Here we search 12 crystals of space group P31m for a band gap of 2.12 eV, to within 0.09 eV. Each candidate is calculated in turn with HSE06, using VASP. For the record, r2SCAN was used to relax the crystal structures before these values were calculated. For every candidate, the mean atomic mass is known in advance, as the table shows.

| candidate | mean atomic mass (u) |
|---|---|
| CdHg5Te6 | 157 |
| Ga6AsN5 | 47 |
| In6Sb5N | 109 |
| Mg5CdTe6 | 83 |
| MgZn2Cd3O6 | 49 |
| MgCd6Hg5Te6S6 | 111 |
| In5BN6 | 56 |
| Mg3ZnCd2Te6 | 94 |
| In6As5N | 90 |
| In6P5N | 71 |
| B6Sb5P | 59 |
| Mg5Cd6HgTe6S6 | 81 |

For crystals of space group P31m, earlier data suggest the mean atomic mass and the band gap mostly move in opposite directions: a higher mean atomic mass usually means a smaller band gap. This steers the search.

First up is In6As5N, which gives 0.00 eV.

The result is below the target. Moving to a lower mean atomic mass, we try Ga6AsN5 (47 u), which gives 2.11 eV.

This is the crystal we were looking for, found after two runs.